### Searching among crystals of three elements for a crystal with a chosen minimum direct gap

Which of 12 crystals of three elements reaches a minimum direct gap of 5.042 eV, within 0.100 eV? To answer this, the minimum direct gap is computed with HSE06@PBE in GPAW 26.7.0 for one candidate at a time. Before these calculations, the crystal structures had been relaxed with a different method, PBEsol.

The table below gives the mean atomic mass of each candidate, which is available before the search begins.

| candidate | mean atomic mass (u) |
|---|---|
| Ga3InN4 (Pmn2_1) | 47.50 |
| GaAlN2 (P4/mmm) | 31.18 |
| Cs4SnS4 (P-43m) | 86.51 |
| Y5GaN6 (P-6m2) | 49.86 |
| RbAuCl4 (P2_1/c) | 70.71 |
| K2NaCl3 (P-3m1) | 34.59 |
| KCdCl3 (cubic perovskite) | 51.57 |
| MgGeO3 (Cmcm) | 28.99 |
| AlIn5P6 (Cm) | 65.58 |
| Na2GeO3 (Cmc2_1) | 27.77 |
| NaReO4 (I4_1/a) | 45.53 |
| CsLaTe2 (R-3m) | 131.75 |

Among crystals of three elements, earlier results show that those with a higher mean atomic mass mostly have a smaller minimum direct gap. This guides the choice of the next candidate.

The first calculation, for KCdCl3, yields 4.039 eV. Since the result lies below the target, a crystal with a lower mean atomic mass is taken next: MgGeO3, at 28.99 u, which gives 4.539 eV. This is too low, so the next candidate should have a lower mean atomic mass. The choice is Na2GeO3, whose mean atomic mass is 27.77 u, and it gives 5.078 eV. With this value the crystal meets the requirement, and no further candidates need to be calculated.